## Identifying a crystal with a given maximum zone-centre phonon frequency without LO shift among crystals of three elements

Which of 13 crystals of three elements has a maximum zone-centre phonon frequency without LO shift of 382.99 cm⁻¹ (tolerance 20.00 cm⁻¹)? Candidates are evaluated sequentially with PBE in VASP 6.6.1.

From earlier calculations, the candidates have the following mean nearest-neighbour distances:

| candidate | structure | mean nearest-neighbour distance (Å) |
|---|---|---|
| LiCuCl2 | P3m1 | 2.3559 |
| MnNiSb | half-Heusler | 2.5587 |
| AlIn4As5 | R3m | 2.6141 |
| LiGaAg2 | Heusler | 2.7613 |
| InAlSb2 | P3m1 | 2.7436 |
| Al3AsP2 | I-4m2 | 2.4062 |
| TiSnO4 | I4_1md | 1.9842 |
| Cs4SnO4 | C2/c | 2.4236 |
| In2AsN | P-4m2 | 2.3600 |
| VCo2Pb | Heusler | 2.6520 |
| Ta2Zn2O7 | C2/m | 1.8960 |
| MnCdSe2 | P3m1 | 2.5847 |
| LiAg2Pb | Heusler | 2.9783 |

Earlier results for crystals of three elements show that a larger mean nearest-neighbour distance mostly accompanies a lower maximum zone-centre phonon frequency without LO shift. This trend guides the choice of candidates.

For AlIn4As5, the first candidate, the calculated maximum zone-centre phonon frequency without LO shift is 340.24 cm⁻¹. The result is too low. Next is a crystal with a smaller mean nearest-neighbour distance: MnNiSb, with 2.5587 Å. It gives 226.51 cm⁻¹. The result for MnNiSb moved away from the target, contrary to the rule of thumb, indicating that mean nearest-neighbour distance is not the only factor. Being too low, the last result points to a smaller mean nearest-neighbour distance. In2AsN, with 2.3600 Å, is calculated next and gives 384.93 cm⁻¹. The crystal therefore matches the target of 382.99 cm⁻¹ within tolerance, after three runs.